The aim is to find the biaxial strain in the (0001) plane at which the mean nearest-neighbour distance of NaLi5P2 (P3m1) reaches 2.529 Å, within 0.002 Å. Calculations with PBEsol in VASP 6.6.1 answer this. The search is restricted to -2, -1, 0, +1 and +2 %, since runs are possible at these settings alone.

At 0 %, the result is 2.513 Å. The value obtained so far was too low. It is known that stretching a crystal usually moves its atoms apart. The next run therefore used +1 %, on the side this points to. It gave 2.522 Å. The last two runs suggest, by a linear estimate, a setting of about +1.8 %. The closest available one is +2 %. It gives 2.530 Å. This value is within the tolerance. The search ends after three runs.